In this section, the pressure was sought at which the lattice parameter c of LiBC (P6_3/mmc) reached 6.5316 Å to within 0.0200 Å. The runs were made with PBE+D3 in SIESTA 5.4.2. No settings other than 0, 3, 6 and 12 GPa could be used for the runs.

A first run was made at 0 GPa. It gave 6.9145 Å. The value obtained so far was too high. Since pressure usually shortens the lattice parameters, the next run used 6 GPa, which gave 6.7007 Å. A linear estimate from the last two runs placed the target near 10.7 GPa. The run was made at the nearest available setting, 12 GPa, and gave 6.5192 Å. It fell within the tolerance, so the search stopped at this point.

The following table gathers all the runs in the order in which they were made.

```
pressure (GPa)	c (Å)
0	6.9145
6	6.7007
12	6.5192
```